The aim is to find, among 14 films that contain arsenic, one whose work function comes to 4.945 eV, within 0.060 eV. I ran LDA in GPAW for one candidate at a time.

From earlier calculations I already have the mean nearest-neighbour distance of every candidate. They are listed here:

```
candidate        crystal structure                    film  mean nearest-neighbour distance (Å)
NiAs2(100)                    Pnnm                  11.7 Å                               2.2729
B2SbAs(11-20)                  R3m                   5.3 Å                               2.0673
B6AsP2N3(10-10)               P31m                   4.3 Å                               1.5860
GaBSbAs(11-20)                 R3m                   5.7 Å                               2.1776
BeSnAs2(11-20)                 R3m                   5.9 Å                               2.3148
ZrHfAs4(100)                Pmn2_1                   5.5 Å                               2.6602
K2NiAs2(100)                  Cmcm                   9.6 Å                               2.6455
Nb2AsP(100)                   Imm2                   8.4 Å                               2.4626
Mo3AsP2(10-10)                   –  8 Å, As at the surface                               2.3769
NbMoAs2(100)                  Imm2                   6.7 Å                               2.5000
NbAs2(100)                    C2/m                  12.1 Å                               2.5908
NaTiAsCl(11-20)                R3m                   5.2 Å                               2.4677
Ga2InAs3(010)                 Imm2                   6.1 Å                               2.4641
ZnGeAs2(110)                 I-42d                   5.9 Å                               2.3906
```

The choice of candidates follows earlier results for films that contain arsenic: there, those whose mean nearest-neighbour distance is larger mostly have a work function that is smaller.

I started with Nb2AsP(100), whose work function came out as 4.839 eV. That is too low, so I moved to a crystal with a smaller mean nearest-neighbour distance: Mo3AsP2(10-10), at 2.3769 Å. It gave 4.905 eV. This crystal is the one I was looking for, so the search ends here.